A density to order: choosing from crystals of space group R-3m

The task: find among 12 crystals of space group R-3m one whose density is 10.86 g/cm³, within 0.30 g/cm³. I worked through the candidates one at a time with revTPSS in VASP. Here is the mean atomic mass of each candidate, known in advance:

| candidate | mean atomic mass (u) |
|---|---|
| Si3Sn | 50.74 |
| HfSiO4 | 45.10 |
| YInN2 | 57.94 |
| NiRh | 80.80 |
| Si3C | 24.07 |
| K2CdSe2O6 | 40.41 |
| CsLuS2 | 93.00 |
| NiO | 37.35 |
| Sb | 121.76 |
| RhRu | 101.99 |
| NiRu | 79.88 |
| Si3Ge | 39.22 |

Earlier results offer a useful hint for crystals of space group R-3m. Those with a higher mean atomic mass mostly also have a higher density, so I chose with that in mind. I began with HfSiO4 and got 8.02 g/cm³. Falling short of the target, I turned to a crystal with a higher mean atomic mass, NiRu at 79.88 u. It gives 11.05 g/cm³. That meets the target of 10.86 g/cm³, so this crystal is the one.